Using PET-OMat-S in UPET 0.3.1, runs on GaInCu2O4 (P-3m1) are made at several values of biaxial strain in the (10-10) plane until the volume per atom comes to 13.137 Å³, within 0.020 Å³. Only the settings 0, +0.8, +1.6 and +2.4 % were available for the calculations.

At 0 %, the result was 12.816 Å³. It is known that stretching a crystal usually gives it more volume. As the present value is too low, the search moved to +1.6 %, which gave 13.019 Å³. The last two results, joined by a straight line, indicate roughly +2.53 %. At +2.4 %, the closest setting, the result was 13.128 Å³. The target is thus met within the tolerance, and the search concludes.